We look for the biaxial strain in the (110) plane at which NaPb3 (P4/mmm) has a volume per atom of 29.014 Å³, within 0.020 Å³, and run r2SCAN calculations in VASP to find it. Only -2.25, -1.5, -0.75 and 0 % are available as settings for the runs.

Our first run uses -0.75 % and returns 29.128 Å³. So far the result is too high. We know that stretching a crystal usually gives it more volume, so the next run uses -1.5 % and gives 29.008 Å³. This lies within the tolerance, so the search stops here after two runs. Interpolation between the runs places an exact 29.014 Å³ at roughly -1.462 %.